Our target is a lattice parameter b of 3.2298 Å for W3MoSe4S4 (Pm), with a tolerance of 0.0060 Å. The setting we vary is the share of Se replaced by Te, and each run uses r2SCAN+D3(BJ) in VASP. The workflow can run calculations only at 0, 25, 50, 75 and 100 %.

Our first setting is 100 %. The result is 3.3435 Å.

The first run used the setting at one end of the available range, and its result was too high. That leaves only the settings on one side, so the workflow moves on to 75 %, which gives 3.3154 Å.

We moved in the right direction but are not there yet. Going further, to 25 %, gives 3.2604 Å.

The last step went the right way but not far enough, so the next run is at 0 %, further on. It gives 3.2323 Å.

This meets the target within the tolerance, and the search is complete after four runs.